## Search over share of Se replaced by Te for a target density of PdSbSe (P2_13)

Task: find the share of Se replaced by Te at which PdSbSe (P2_13) has a density of 7.783 g/cm³ ± 0.020 g/cm³, using PET-MAD-S 1.6 in UPET. You can run the calculation at 0, 25, 50, 75 and 100 %, but at no other setting.

We start at 75 % and obtain 8.073 g/cm³. The value exceeds the target. To find the direction, a second run is made at 25 %. It gives 7.883 g/cm³.

The step was in the right direction but fell short. Continuing to 0 % gives 7.783 g/cm³. That meets the target 7.783 g/cm³ within the tolerance. Search complete after three runs.